## Screening crystals that contain chromium for a chosen maximum atomic spin moment

Among 8 crystals that contain chromium, we are looking for one with a maximum atomic spin moment of 2.82 μB, within 0.10 μB. We compute the maximum atomic spin moment for one crystal after another, using AM05 in SIESTA. We start from what earlier calculations tell us about the mean nearest-neighbour distance of each candidate:

| candidate | structure | mean nearest-neighbour distance (Å) |
|---|---|---|
| NbCrS2O10 | P4 | 1.589 |
| KCr2TlF6 | Fm-3m | 2.254 |
| MnCrP8 | C2 | 2.220 |
| Ta2NbV2CrC4 | Pm | 2.056 |
| CrC | rock salt | 2.014 |
| Sr2CrFeSe6 | Fm-3m | 2.630 |
| CrMoN2 | P4/mmm | 2.090 |
| Cs2CrF6 | Fm-3m | 2.134 |

Earlier results give a useful rule for crystals that contain chromium: where the mean nearest-neighbour distance is larger, the maximum atomic spin moment is mostly larger as well. We let this guide the choice.

The first candidate is KCr2TlF6, which gives 3.69 μB. The result exceeds the target. The next choice, CrC, has a smaller mean nearest-neighbour distance of 2.014 Å and gives 0.56 μB. From the last two results, a straight line says we need a mean nearest-neighbour distance of roughly 2.187 Å. Among the remaining crystals, MnCrP8 is nearest with 2.220 Å. Its result is 0.79 μB. Here is where the search stops. The rule that guided us, together with everything computed so far, puts the mean nearest-neighbour distance we need somewhere between 2.220 Å and 2.254 Å, and none of the remaining candidates lies in that range. The nearest result came from KCr2TlF6, with 3.69 μB, compared with the target of 2.82 μB.